To determine the strain along [010] under uniaxial stress at which AlInCu2O4 (C2/m) attains a density of 6.08 g/cm³, within 0.01 g/cm³, a series of LDA calculations was carried out in VASP 6.6.1. Only the settings -1.6, -0.8, 0, +0.8 and +1.6 % can be examined, as the runs are restricted to these values.

The search begins at 0 %, where the value is 6.02 g/cm³. It is known that stretching a crystal usually lowers its density. As the result so far was too low, the search continued with -1.6 %, yielding 6.08 g/cm³. This lies within the tolerance, and the search ended there.